# Selection of a crystal with a specified minimum direct gap from crystals that contain hafnium

The aim was to identify, among 15 crystals that contain hafnium, a crystal whose minimum direct gap equals 4.70 eV to within 0.20 eV. Calculations at the rVV10 level were run with VASP for one candidate at a time. For each candidate, the volume per atom was determined in earlier calculations. These values are listed in the following table.

| candidate | structure | volume per atom (Å³) |
|---|---|---|
| Hf2SiGeO8 | I-4m2 | 11.52 |
| HfSeS | Cm | 24.34 |
| HfO2 | Pca2_1 | 11.41 |
| HfSeS | P3m1 | 24.24 |
| HfO2 | I4_1/amd | 14.32 |
| HfTiS6 | Pm | 20.07 |
| HfZnGe2O5 | P3m1 | 15.13 |
| MgHfO3 | I4/mcm | 12.54 |
| HfPtSe2S2 | P2/m | 22.94 |
| HfGeN2 | R3m | 13.77 |
| ZrHfPb2O6 | P4mm | 14.80 |
| HfGeN2 | R-3m | 13.23 |
| HfSeS | P-3m1 | 24.23 |
| HfSnSeS3 | P3m1 | 24.09 |
| HfSe2 | CdI2 type | 25.86 |

In earlier results for crystals that contain hafnium, candidates with a larger volume per atom mostly showed a smaller minimum direct gap. The search is directed accordingly.

For Hf2SiGeO8, calculated first, the result was 4.38 eV.

A result below the target was obtained, so HfO2 (Pca2_1) was selected, having a smaller volume per atom of 11.41 Å³. The calculation gave 4.52 eV.

The target of 4.70 eV is thus met within the tolerance, and the search is concluded after two runs.